Here the aim is to find, among 16 crystals of space group C2/m, one with a Debye temperature of 725.6 K, within 10.0 K. The calculations use rigid-ion Morse in LAMMPS and cover one candidate at a time.

The following table gives the mean atomic mass of every candidate. This property is known in advance.

| candidate | mean atomic mass (u) |
|---|---|
| Zn2GeSnO6 | 41.8 |
| SrCa4O5 | 32.8 |
| Sc2Si2O7 | 23.5 |
| Al4SnO8 | 27.3 |
| Ba2Sn3O8 | 58.4 |
| Mg2Ge3O8 | 30.3 |
| Mg2Si2GeO8 | 23.5 |
| Mg2SiGeO6 | 24.5 |
| BaCa3O4 | 40.2 |
| Al4SiO8 | 20.3 |
| Al4GeO8 | 23.7 |
| ZrSi2GeO8 | 29.0 |
| Ca2Ge3O8 | 32.8 |
| Zr2TiSiO8 | 32.2 |
| MgZn4O5 | 36.6 |
| ScAlO3 | 24.0 |

Earlier results for crystals of space group C2/m show that those with a higher mean atomic mass mostly have a lower Debye temperature. This guides the choice.

The search starts with BaCa3O4. It gives 452.0 K. This is too low. So the next candidate should have a lower mean atomic mass. It is Al4SiO8, with a mean atomic mass of 20.3 u. It gives 828.9 K. By a linear estimate, the target needs a mean atomic mass of about 25.8 u. Among the remaining crystals, Mg2SiGeO6 is closest (24.5 u). It gives 641.5 K. Since this is too low, Sc2Si2O7 is chosen next. Its mean atomic mass, 23.5 u, is lower. It gives 735.8 K. The result is too high. The next candidate is ScAlO3, with a higher mean atomic mass of 24.0 u. It gives 724.6 K. That matches the target. No further crystal needs to be checked.